Objective: find the biaxial strain in the (0001) plane at which the strain normal to the plane of In2AsP (R3m) reaches -1.70 %, within 0.20 %. Method: GFN1-xTB calculations in tblite. The accessible settings are limited to -2, -1, +1 and +2 %.

Starting at -2 %, the calculation gives 1.80 %. Value so far: too high. Known behaviour: a crystal that is stretched in a plane usually gets thinner across it. Next setting: +1 %, result -0.89 %.

From a straight line through the two latest results, the target falls at roughly +1.9 %. The closest available setting is +2 %. It yields -1.75 %. The result meets the target of -1.70 % within tolerance. The search ends after three runs.

All runs described above are listed below in the order in which they were made.

| strain (%) | normal strain (%) |
|---|---|
| -2 | 1.80 |
| 1 | -0.89 |
| 2 | -1.75 |